Calculations with PBEsol, carried out in VASP for one candidate after another, are used to find which of 9 crystals of space group I-42m has a linear thermal expansion coefficient at 300 K of 28.74 ×10⁻⁶/K within 1.00 ×10⁻⁶/K. As a starting point, the Debye temperature of each candidate is taken from earlier calculations and shown in the table.

| candidate | elastic Debye temperature (K) |
|---|---|
| AlGa2InAs4 | 311.79 |
| Rb3TaO8 | 229.83 |
| Cu2HgSiS4 | 298.99 |
| Al4SbAs3 | 349.20 |
| Cu2ZnSnS4 | 316.13 |
| Li2ZnSnS4 | 289.70 |
| Na4MgZn3As4 | 290.77 |
| InB3P4 | 662.04 |
| Zr3HfO8 | 483.83 |

Among crystals of space group I-42m, a higher Debye temperature has mostly gone together with a smaller linear thermal expansion coefficient at 300 K in earlier results, and the search makes use of this. A first calculation, for AlGa2InAs4, yields a linear thermal expansion coefficient at 300 K of 5.01 ×10⁻⁶/K. Being too low, the value points to a lower Debye temperature. Accordingly, Rb3TaO8 (229.83 K) is calculated next, giving 37.25 ×10⁻⁶/K. The linear estimate from the last two results is a Debye temperature of about 251.46 K. Closest to this among those left is Li2ZnSnS4 at 289.70 K, giving 8.66 ×10⁻⁶/K. No further candidate remains whose Debye temperature lies between 229.83 K and 289.70 K, the range in which the results so far and the rule of the search locate a crystal with 28.74 ×10⁻⁶/K. The best approach to it was made by Rb3TaO8, at 37.25 ×10⁻⁶/K, and the search is concluded.